Among 11 crystals of space group P6_3/mmc, we looked for one with a band gap of 2.87 eV, within 0.10 eV. The band gap was calculated with MS-PBEl in VASP 6.6.1, candidate by candidate.

The table shows the mean nearest-neighbour distance of the candidates, as found in earlier calculations.

| candidate | mean nearest-neighbour distance (Å) |
|---|---|
| AlAgO2 | 1.98 |
| CsYO2 | 2.43 |
| Ti2AlC | 2.31 |
| YCuO2 | 1.95 |
| TiN | 2.03 |
| YAgO2 | 2.12 |
| Ge | 2.47 |
| YAuO2 | 2.09 |
| Ti2GeC | 2.28 |
| LiYO2 | 1.91 |
| NbS | 2.40 |

Among crystals of space group P6_3/mmc, a larger mean nearest-neighbour distance had mostly gone with a smaller band gap in earlier results. We used this to choose. First came Ti2AlC. Its band gap was 0.00 eV. Below the target. A crystal with a smaller mean nearest-neighbour distance was needed. We took LiYO2 (1.91 Å), which gave 3.82 eV. A straight line through the last two results put the target at a mean nearest-neighbour distance of about 2.01 Å. Of the crystals left, TiN came nearest, with 2.03 Å. It gave 0.00 eV. A linear estimate placed the target at a mean nearest-neighbour distance of about 1.94 Å. Among the remaining crystals, YCuO2 was closest at 1.95 Å. It came out at 2.81 eV. The crystal matched the target. We stopped here.